**Which pressure brings the density of Pt3TeSe4S (Cm) to a set value?**

At which pressure does the density of Pt3TeSe4S (Cm) reach 9.77 g/cm³, within 0.03 g/cm³? You answer this with r2SCAN+D3(BJ) calculations in VASP 6.6.1. Only the settings 0, 1, 2 and 3 GPa are available for runs.

Run one uses 0 GPa and returns 9.14 g/cm³. The current value is too low. From physics we know that pressure raises the density, so 1 GPa is the sensible next choice. It yields 9.41 g/cm³.

The last two runs, joined by a straight line, suggest about 2.3 GPa. The closest available choice is 2 GPa, and it yields 9.61 g/cm³. A straight line through the two latest points meets the target at roughly 2.8 GPa. At 3 GPa, the nearest setting, the result is 9.78 g/cm³. That meets the target within the tolerance. The search ends here, after four runs.